We ask at which share of Al replaced by Sc the band gap of AlN (wurtzite) reaches 4.1 eV, within 0.2 eV, and answer with HSE06 calculations in VASP. Before these calculations, we relax the crystal structures with PBE. Runs are available at 0, 16.7, 50, 83.3 and 100 % and at no other setting.

Our first run uses 0 % and returns 5.4 eV. With the first run at an end setting already too high, the search continues in the one direction left open. It tries 16.7 % and obtains 5.2 eV. The change points the right way but falls short. We go on to 50 % and obtain 4.1 eV. The value is close enough to the target, so the search concludes after three runs.